Target: a lattice parameter c of 3.932 Å for Co (hcp), within 0.003 Å. Setting: pressure. Method: PBEsol in Quantum ESPRESSO. For this, the options are 0, 2.5, 5, 7.5 and 10 GPa, with nothing outside that list.

We start at 2.5 GPa, which gives 3.957 Å. So far the result is too high, and pressure usually shortens the lattice parameters. That points to 7.5 GPa, and the run there gives 3.931 Å. That falls within tolerance, which finishes the search in two runs.